# Finding the biaxial strain in the (10-10) plane at which AlAs (wurtzite) reaches a chosen minimum direct gap

This section shows how the biaxial strain in the (10-10) plane needed for a minimum direct gap of 2.172 eV in AlAs (wurtzite) can be found by calculation. We accept a deviation of 0.030 eV and use G0W0@PBE in ABINIT. The geometry of each crystal was fixed in advance by a relaxation with PBEsol. The available settings are limited to 0, +1.2, +2.4 and +3.6 %, and the answer must be sought among these.

Our starting point is 0 %, which gives 2.440 eV.

Since the first run sat at the edge of the available settings and its value was too high, the remaining settings all lie on one side. Of these, +2.4 % is tried next and gives 2.158 eV. This is within the tolerance of the target, so the search ends here after two runs.